We have 13 crystals that contain tellurium and want the one whose effective electron mass is 0.56 mₑ, give or take 0.02 mₑ. Each candidate is calculated separately with rev-vdW-DF2 in VASP 6.6.1. From earlier calculations we already know the band gap of each candidate:

```
candidate             band gap (eV)
Ge2Sn6Te2Se5S (Pm)             0.62
Al4TeSe2S (P3m1)               0.68
ScSiTe3 (P-31m)                0.47
GeBiSbTe4 (P2/m)               0.37
Sc3SbTe4Se2 (Pm)               0.52
Hg2TeO4 (P2/c)                 0.29
Hg4TeSO8 (P2)                  1.01
Mo2Te3Se (Pmm2)                0.65
Ge7SnTe2Se5S (Pm)              0.51
Pb4Bi4Te5Se5 (Pm)              0.51
In4TeSeS2 (Cm)                 0.36
TeH2O4 (P2_12_12_1)            1.49
Bi4Sb2Te3Se4S2 (P-1)           0.55
```

Earlier results for crystals that contain tellurium show that those with a larger band gap mostly have a larger effective electron mass. That is a useful guide when choosing the next candidate.

Starting with Hg4TeSO8, the result is 0.33 mₑ. The result is below the target, so I moved to a crystal with a larger band gap, namely TeH2O4 (1.49 eV). That gives 0.58 mₑ. So this crystal is the one, found after two runs.